Search over biaxial strain in the (001) plane for a target band gap in Cs2Au2Br5Cl (Fmm2)

For Cs2Au2Br5Cl (Fmm2), the biaxial strain in the (001) plane was sought at which the band gap equalled 0.787 eV to within 0.020 eV. All runs used PBE in GPAW. Runs were possible only at -1.5, 0, +1.5 and +3 %.

The first run, at +1.5 %, gave 0.889 eV. This was too high. With only one run, the direction was not yet known, so a second run was made at -1.5 %. It gave 0.622 eV.

The last two runs, joined by a straight line, indicated about +0.4 %. At 0 %, the closest available, the result was 0.776 eV. The tolerance was met, and the search ended here.